This entry records a search for the share of Ti replaced by Zr at which MgTi2O5 (Cmcm) attains a lattice parameter c of 10.027 Å to within 0.020 Å, using r2SCAN in the unnamed plane-wave code. For this question the available runs cover 0, 25, 50, 75 and 100 % only.

A first calculation at 75 % returns 10.329 Å. The value is too high so far, and with a single data point the direction is not yet known. The second run, at 25 %, comes out at 10.111 Å. By a linear estimate from the last two runs, the target should lie near 6 %. Using the closest available setting, 0 %, gives 10.015 Å. The result lies within the allowed deviation from the target, so the search ends after three runs.

Below, the same runs are set out one per row, following the order in which they were made.

| share replaced (%) | c (Å) |
|---|---|
| 75 | 10.329 |
| 25 | 10.111 |
| 0 | 10.015 |